The aim is to find the biaxial strain in the (0001) plane that brings the in-plane stress of Mo4Te4Se3S (P3m1) to 2.8 GPa, with a tolerance of 0.3 GPa. Runs were done with PET-OMat-S+D3(BJ) in UPET. The available settings are limited to -1.6, -0.8, +0.8 and +1.6 %.

A first calculation was made at +0.8 %, giving 1.5 GPa.

The value so far is too low. Since more stretching needs more tensile stress, the next run uses +1.6 %, which gives 2.8 GPa. That lies within the tolerance, and no further runs were needed.